Search among 8 films with (10-10) faces for a surface energy of 1.70 J/m² within 0.08 J/m², calculating one candidate at a time with PBE in GPAW. Mean nearest-neighbour distance for each candidate, from earlier calculations:

```
candidate           crystal structure    film  mean nearest-neighbour distance (Å)
MoC(10-10)                  NiAs type   5.0 Å                                2.104
MnBi(10-10)                 NiAs type  14.9 Å                                2.825
BaTaS3(10-10)                P6_3/mmc  18.0 Å                                2.657
TaVC2(10-10)                     R-3m   4.4 Å                                1.988
Sc(10-10)                         hcp  11.5 Å                                3.150
KAu2(10-10)                  P6_3/mmc   5.0 Å                                3.066
Al6CuPt2(10-10)                 P-3m1   7.2 Å                                2.477
Ba3Al3SiGe2(10-10)                R32   4.4 Å                                2.756
```

The choice is guided by earlier results for films with (10-10) faces: where the mean nearest-neighbour distance is larger, the surface energy is mostly lower.

BaTaS3(10-10) first: 0.22 J/m².

The value lies below the target, and a candidate with a smaller mean nearest-neighbour distance is taken: TaVC2(10-10) (1.988 Å), which gives 3.51 J/m².

Linear estimate from the last two results: mean nearest-neighbour distance about 2.356 Å. Closest remaining is Al6CuPt2(10-10), at 2.477 Å, giving 1.50 J/m².

The result is too low, so MoC(10-10) follows, its mean nearest-neighbour distance smaller at 2.104 Å. Result 2.29 J/m².

The search stops here. Judging by the results so far and the rule that guided the search, the wanted crystal has a mean nearest-neighbour distance between 2.104 Å and 2.477 Å. None of the candidates not yet tried is in that range. The closest so far is Al6CuPt2(10-10), with 1.50 J/m².